Finding the share of Zn replaced by Cu that gives Mg2Zn3CdO6 (Cm) a chosen Debye temperature

At what share of Zn replaced by Cu does the Debye temperature of Mg2Zn3CdO6 (Cm) reach 333 K, to within 3 K? We answer this with calculations using MACE-MPA-0 in MACE 0.3.16. Only the settings 0, 33.3, 66.7 and 100 % are open to calculation, and no values in between can be tried.

The search opens with a run at 33.3 %, which gives 368 K. We are above the target, and one run cannot show the way. A second run, at 0 %, gives 383 K.

That step moved us away from the target. We therefore try 100 %, on the other side, and obtain 316 K. The last two points, joined by a straight line, reach the target at about 75 %. At 66.7 %, the nearest setting, the result is 334 K. The search is finished, since this value is close enough to 333 K. It took four runs.